Solution: choosing among crystals of four elements by band gap

Problem: which of 10 crystals of four elements has a band gap of 1.464 eV, to within 0.100 eV? We calculate the band gap with M06-SX in VASP, one candidate at a time. We did not relax the structures again, since they had already been relaxed with r2SCAN.

As a guide we use the mean atomic mass, known for all candidates and listed below.

```
candidate           mean atomic mass (u)
In4SeC2S (I-4)                      74.3
CuAg2AsS4 (Ama2)                    60.3
In3AgP2Se2 (P-4m2)                  84.0
WMoSiGe3 (Amm2)                     87.6
Be2InCuS4 (I-42m)                   40.6
MgZn3Te2Se2 (P3m1)                  79.2
Ga4SeC2S (I-4)                      51.7
InBAsP (R3m)                        57.9
Al4SeC2S (I-4)                      30.4
HfNb2MoC4 (C2/m)                    63.5
```

In earlier work on crystals of four elements, crystals with a higher mean atomic mass mostly had a smaller band gap. We rely on this trend, within crystals of four elements, to pick the next candidate. For In3AgP2Se2, the first crystal we calculate, the band gap is 1.048 eV. With the value too low, the next choice is MgZn3Te2Se2, which has a lower mean atomic mass of 79.2 u and gives 1.532 eV. This is the crystal that meets the target of 1.464 eV, so the search is complete.